Calculations with PBEsol in Quantum ESPRESSO 7.5 are used to determine the biaxial strain in the (110) plane at which the mean nearest-neighbour distance of InCuSe2 (I-42d) equals 2.4560 Å, within a tolerance of 0.0010 Å. Only the settings 0, +0.8, +1.6 and +2.4 % can be used in the calculations.

We begin at 0 % and obtain 2.4472 Å. It is known that stretching a crystal usually moves its atoms apart. With the present value too low, the search therefore continues with +1.6 %, and the result is 2.4599 Å. A straight line through the last two runs reaches the target at about +1.11 %. The nearest available setting is +0.8 %, which gives 2.4533 Å. Although the target of 2.4560 Å lies between the results for +0.8 % and +1.6 %, which are adjacent among the available settings, neither is close enough. Setting +0.8 % comes closest, with 2.4533 Å. Interpolating linearly, the target would be reached at about +1.13 %.